Calculations with PET-OMat-S in UPET were used to determine at which strain along the line at right angles to a shortest lattice vector under uniaxial stress the mean nearest-neighbour distance of BiSbTe2Se (single layer) comes to 3.029 Å, within 0.001 Å. Runs are available at 0, +1.5, +3 and +4.5 % and at no other settings, which means the setting in question can only be one of these.

The first run, at 0 %, gives 3.023 Å. It is known that stretching a crystal usually moves its atoms apart. With the current value too low, this pointed the search toward +1.5 %, and the run there gave 3.027 Å.

The result moved toward the target without reaching it, so the search goes on to +4.5 %, where the value is 3.035 Å. The runs at +1.5 % and +4.5 % fall on either side of the target, and a run at +3 %, between them, gives 3.032 Å. Although 3.029 Å falls between the results of the adjacent settings +1.5 % and +3 %, neither lies within the tolerance, so the search ends without a match. The best available setting is +1.5 %, giving 3.027 Å, and interpolating linearly between the two results gives about +2.1 %.

The table below lists every run described above, in the order in which it was carried out.

```
strain (%)  mean nearest-neighbour distance (Å)
0                                         3.023
1.5                                       3.027
4.5                                       3.035
3                                         3.032
```